The in-plane stress of AlP (zinc blende) as a function of biaxial strain in the (110) plane

Using SevenNet 0.13.0 with SevenNet-l3i5+D3(BJ), we search for the biaxial strain in the (110) plane giving AlP (zinc blende) an in-plane stress of 2.2 GPa, within 0.4 GPa. We can run at -2.4, -1.2, +1.2 and +2.4 % only.

First, at −1.2 %: −2.1 GPa.

It is known that more stretching needs more tensile stress. As the current value is too low, the search moves to +2.4 % and obtains 4.0 GPa.

Drawing a straight line through the last two points puts the target near +1.3 %. We run the closest available setting, +1.2 %, and get 2.1 GPa.

The target of 2.2 GPa is thus met within the tolerance after three runs.